### CaBe2CS (P3m1): biaxial strain in the (0001) plane required for a given density

This search determined the biaxial strain in the (0001) plane at which the density of CaBe2CS (P3m1) equalled 2.58 g/cm³ within 0.01 g/cm³, using PBE in Quantum ESPRESSO. The available settings were limited to 0, +1.2, +2.4 and +3.6 %, and no runs were made at other values.

The first run, at 0 %, gave 2.63 g/cm³. The result up to this point was too high. Because stretching a crystal usually lowers its density, the setting was changed to +2.4 %. This gave 2.53 g/cm³. A linear estimate from the last two runs gave about +1.2 %, and the calculation was therefore made at +1.2 %, the nearest setting, yielding 2.58 g/cm³. The target of 2.58 g/cm³ was thereby met within the tolerance, and the search ended after three runs.